Finding the biaxial strain in the (0001) plane that gives Ru3SiGe4 (P3m1) a chosen density

This example asks at which biaxial strain in the (0001) plane the density of Ru3SiGe4 (P3m1) equals 7.18 g/cm³, to within 0.01 g/cm³. We answer it by calculations in UPET with PET-OMat-S. Calculations are available only at the following settings: -2.25, -1.5, -0.75 and 0 %.

A first run at 0 % yields 7.12 g/cm³. The value so far is too low. Since stretching a crystal usually lowers its density, the next setting should lie on the side this indicates, so we try −0.75 %. It gives 7.18 g/cm³. At −0.75 % we obtain 7.18 g/cm³, which meets the target. In total the search needed two runs.